**Crystals of space group Cmmm with a given formation energy**

Which of 13 crystals of space group Cmmm has a formation energy of -0.717 eV/atom, within 0.100 eV/atom? The formation energy is calculated with AM05 in SIESTA, one candidate at a time. The table lists the mean nearest-neighbour distance of every candidate, taken from earlier calculations.

```json
[
  {"candidate": "FeNi2", "mean nearest-neighbour distance (Å)": 2.46},
  {"candidate": "NbSeO", "mean nearest-neighbour distance (Å)": 2.22},
  {"candidate": "AlIn3Au2", "mean nearest-neighbour distance (Å)": 2.71},
  {"candidate": "Au3SnSb2", "mean nearest-neighbour distance (Å)": 2.82},
  {"candidate": "Ca3CdF8", "mean nearest-neighbour distance (Å)": 2.36},
  {"candidate": "ZnCd3Te4", "mean nearest-neighbour distance (Å)": 2.85},
  {"candidate": "VSnS4", "mean nearest-neighbour distance (Å)": 2.39},
  {"candidate": "VSi", "mean nearest-neighbour distance (Å)": 2.47},
  {"candidate": "Mg3PbSe2S2", "mean nearest-neighbour distance (Å)": 2.71},
  {"candidate": "SrLa", "mean nearest-neighbour distance (Å)": 3.74},
  {"candidate": "AlIn3Pt2", "mean nearest-neighbour distance (Å)": 2.65},
  {"candidate": "HfSiO4", "mean nearest-neighbour distance (Å)": 1.85},
  {"candidate": "TiSi", "mean nearest-neighbour distance (Å)": 2.62}
]
```

In earlier results for crystals of space group Cmmm, those whose mean nearest-neighbour distance is larger mostly have a higher formation energy. The selection follows this rule, restricted to crystals of space group Cmmm. The first candidate is AlIn3Pt2, with a formation energy of -0.493 eV/atom. Too high: the search moves to a smaller mean nearest-neighbour distance, choosing TiSi (2.62 Å). The result is -0.663 eV/atom. The value lies within the tolerance, so this crystal is the answer to the search.